Target: a band gap of 0.437 eV, within 0.030 eV. Candidates: 9 crystals of space group Cm. Each is calculated in turn with PBEsol+D3(BJ) in GPAW. Relaxation of the structures was done earlier, with r2SCAN+D3(BJ).

The mean atomic mass of each candidate is already known:

| candidate | mean atomic mass (u) |
|---|---|
| Ga4In2SeS5 | 62.32 |
| Ga2InTeSe2 | 89.97 |
| Ga3InSe4 | 79.98 |
| GaB4As2N3 | 30.48 |
| GaIn3Te2SeS | 97.55 |
| Sn2Te3S | 108.71 |
| BiSbTe2Se | 132.98 |
| Ga2AsI | 85.32 |
| SnSeS | 76.58 |

For crystals of space group Cm, earlier results indicate that the band gap is mostly smaller where the mean atomic mass is higher. The search uses this to decide which candidate to try.

1. The first candidate is GaB4As2N3. Its band gap is 0.629 eV.
2. The result is above the target. Ga4In2SeS5 has a higher mean atomic mass (62.32 u) and is tried next. It gives 0.969 eV.
3. For Ga4In2SeS5, the value moved the wrong way. The mean atomic mass is not the only factor. The search goes on. Being too high, the result led to the choice of Sn2Te3S, a crystal with a higher mean atomic mass of 108.71 u, which yielded 0.000 eV.
4. A straight line through the last two points meets the target near a mean atomic mass of 87.79 u. Among those left, Ga2InTeSe2 is nearest with 89.97 u. Its result is 0.429 eV.

This is the one that was looked for, with the target of 0.437 eV met.